Which of 16 crystals of three elements has a volume per atom of 32.49 Å³, within 0.50 Å³? The volume per atom is calculated with r2SCAN in the unnamed code for one candidate at a time. The mean atomic mass of each candidate is already known and is listed below.

| candidate | mean atomic mass (u) |
|---|---|
| SrCuAs (P6_3/mmc) | 75.4 |
| YCuO2 (P6_3/mmc) | 46.1 |
| ZrNbC (R3m) | 65.4 |
| Zn2AlCu5 (I4/mmm) | 59.4 |
| TaCo2Rh (P4/mmm) | 100.4 |
| Ta3NbN2 (P3m1) | 110.6 |
| SrPt2Si (P6_222) | 126.5 |
| NiPdW2 (Pmmm) | 133.2 |
| Pb2TeSe (Pmmn) | 155.2 |
| Mg2NbO3 (Immm) | 31.6 |
| ScNbC2 (R-3m) | 40.5 |
| PdPtSi2 (Pmc2_1) | 89.4 |
| Al3SiC2 (P6_3/mmc) | 22.2 |
| Nb2Pd3Se8 (Pbam) | 87.4 |
| AgPtBi2 (P-3m1) | 180.2 |
| Ti6AgAu (P4/mmm) | 74.0 |

Previous results for crystals of three elements show mean atomic mass and volume per atom rising mostly together, those with a higher mean atomic mass having a larger volume per atom. This guides the selection. For SrPt2Si, the first candidate, the calculated volume per atom is 20.26 Å³. Since the value is too low, Pb2TeSe is chosen next for its higher mean atomic mass of 155.2 u. It yields 32.16 Å³. This crystal meets the target, and the search ends after two runs.